Finding the pressure that gives In2Ge2O7 (Fd-3m) a chosen minimum optical phonon frequency

Runs with PBEsol in VASP are used to find the pressure that brings the minimum optical phonon frequency of In2Ge2O7 (Fd-3m) to 65 cm⁻¹, within 1 cm⁻¹. Calculations are available only at 0, 2, 4 and 6 GPa.

The search starts at 6 GPa, which gives 69 cm⁻¹.

At the first setting, which lies at one end of those available, the value is too high. It follows that the next candidate is 4 GPa. This run gives 65 cm⁻¹.

The result is within the tolerance, and no further run is needed.